**GaAs (zinc blende): finding the uniaxial strain along z that gives a chosen pressure**

Which uniaxial strain along z brings the pressure of GaAs (zinc blende) to 0.36 GPa, within 0.10 GPa? Calculations with PBEsol, carried out in the unnamed plane-wave code, settle this. Calculations can be run only at the settings -3, -2.5, -1.5, -1, -0.5, +0.5, +1, +1.5, +2, +2.5 and +3 %.

Starting at +2 %, we obtain -1.31 GPa. At this stage the value is too low. Because stretching a crystal lowers the pressure in it, the search moves to +0.5 %. The result is -0.34 GPa. By a linear estimate, the target lies at about -0.58 %. The closest setting we can use is -0.5 %, which gives 0.36 GPa. The tolerance is satisfied. The search therefore ends.